The task is to find the thickness of a hydrogen-capped film with (0001) faces at which Si (P6_3/mmc) has a minimum direct gap of 1.27 eV, within 0.01 eV. For this, calculations are made with PBE in Quantum ESPRESSO 7.5. It should be kept in mind that runs are possible at 9.5, 12.7, 15.9 and 19.1 Å and at no other settings.

At 9.5 Å, the first run gives 1.40 eV. The first run was made at an end of the range, and the value obtained was too high. Only the settings on one side therefore remain, so 15.9 Å is tried next. It gives 1.18 eV.

The results at 9.5 Å and 15.9 Å lie on either side of the target. The next run is therefore made at 12.7 Å, which lies between them, and 1.26 eV is obtained. The required accuracy has been reached, and the search is finished with three runs.

The table below summarises the runs described above, listed in the order in which they were performed.

```
thickness (Å)	minimum direct gap (eV)
9.5	1.40
15.9	1.18
12.7	1.26
```